This search goes through 10 crystals that contain sulfur one at a time, calculating the density with optB88-vdW in SIESTA, until one reaches 5.1 g/cm³ within 0.1 g/cm³. Each candidate's mean atomic mass, already known, is given below.

\begin{tabular}{lrr}
\hline
candidate & structure & mean atomic mass (u) \\
\hline
MnBi2S4 & R-3m & 85.9 \\
NiCu3Se2S2 & Cmm2 & 58.9 \\
WMoTe2S2 & P3m1 & 99.9 \\
LiLu4GaS8 & F-43m & 73.8 \\
PbS & rock salt & 119.6 \\
Cd4Te2SeS & P3m1 & 102.0 \\
NaTiS2 & R-3m & 33.7 \\
GeSb2S4 & R-3m & 63.5 \\
SnS2 & CdI2 type & 60.9 \\
LiLu4AlS8 & F-43m & 70.7 \\
\hline
\end{tabular}

Among earlier results for crystals that contain sulfur, those with a higher mean atomic mass mostly have a higher density, which guides the choice here. We began with SnS2, which gives 4.3 g/cm³. That is too low, so next is a crystal with a higher mean atomic mass: LiLu4GaS8, at 73.8 u. It gives 5.3 g/cm³. A linear estimate from the last two points suggests a mean atomic mass near 71.2 u. The closest remaining candidate is LiLu4AlS8, at 70.7 u, giving 5.1 g/cm³. That identifies the crystal sought, and no further candidates are needed.